At what biaxial strain in the (10-10) plane does the density of Si3GeSnC3 (P3m1) reach 4.58 g/cm³, to within 0.01 g/cm³? This question is addressed here by calculations with GFN1-xTB in tblite. The set of settings at which calculations were possible is limited to -0.75, 0, +0.75 and +1.5 %.

The search begins at 0 %, where the value obtained is 4.62 g/cm³. Given that the present result is too high, and given that stretching a crystal usually lowers its density, the appropriate next setting is +0.75 %. It gives 4.58 g/cm³. The result at +0.75 %, 4.58 g/cm³, satisfies the target, so +0.75 % is taken as the answer.